Among 9 single layers, I looked for one with an ionisation energy of 6.29 eV (within 0.08 eV), calculating candidates one by one with PBEsol in Quantum ESPRESSO. These values refer to structures relaxed beforehand with LDA.

The band gap of each candidate is known from earlier calculations and is listed below.

```
candidate  band gap (eV)
PbI2                2.46
Pb2SeS              1.29
GeSe                0.80
PbIBr               2.33
GeS                 1.18
Pb4I7Br             2.45
Cd2SeS              0.41
SnO                 3.02
PbBr2               2.69
```

For single layers, previous results indicate that the band gap and the ionisation energy tend to rise together: where the band gap is larger, the ionisation energy is mostly higher as well. This informs the order of candidates.

The calculation for PbBr2, the first candidate, gives 6.84 eV.

The value is too high. Moving to a smaller band gap, the next candidate was PbIBr, with 2.33 eV, and it gave 6.34 eV.

With this result, the crystal sought has been found, after two runs.